The task is to find the biaxial strain in the (001) plane that puts the density of AgHgAsS3 (Cc) at 5.659 g/cm³, with a tolerance of 0.006 g/cm³. We calculate with PBE, using GPAW 26.7.0. The available settings are -1, -0.5, 0, +0.5 and +1 %. There are no runs at any other setting.

Starting point: 0 %, which gives 5.616 g/cm³. The value so far is too low. Since stretching a crystal usually lowers its density, the next setting to try is -0.5 %, on the side that this points to. It gives 5.647 g/cm³. That moved toward the target without reaching it. The next run, further on at -1 %, gives 5.678 g/cm³. The results for -1 % and -0.5 %, two neighbouring settings, lie on either side of 5.659 g/cm³. Neither is within the tolerance. Closest is -0.5 %, at 5.647 g/cm³. Joining the two results with a straight line, the target is reached at about -0.69 %.